Which of 11 crystals of four elements has a mean nearest-neighbour distance of 2.549 Å, within 0.020 Å? We calculate the mean nearest-neighbour distance for one candidate at a time, with PBEsol in VASP.

Here are the candidates with their known mean atomic mass:

```
candidate    structure  mean atomic mass (u)
HfTi2TaO8         Pmmm                 48.60
GaInBiP           Pmm2                106.12
LaIr3SiGe       P6/mmm                136.05
SrMgTi2O6         P4mm                 30.37
Al5InSb5As          Pm                 77.79
HfTiRu2N2           Pm                 76.09
Li4In2SbAs        Pmma                 56.76
AlGePbH           P3m1                 76.95
CaMn2AsP          I4mm                 51.17
NaDyPd6O8         Pm-3                 59.50
Sr4MgTi3O10         Cm                 37.69
```

In earlier results for crystals of four elements, the mean nearest-neighbour distance mostly rises with the mean atomic mass, so a higher mean atomic mass points to a larger mean nearest-neighbour distance. This guides our choice. Candidate one is AlGePbH, and its mean nearest-neighbour distance is 2.114 Å. Since the value is too low, the next candidate has a higher mean atomic mass: LaIr3SiGe with 136.05 u, giving 2.579 Å. To come down, we choose GaInBiP, whose mean atomic mass is lower, at 106.12 u. Its result is 2.547 Å. This crystal meets the target within the tolerance, and the search ends after three runs.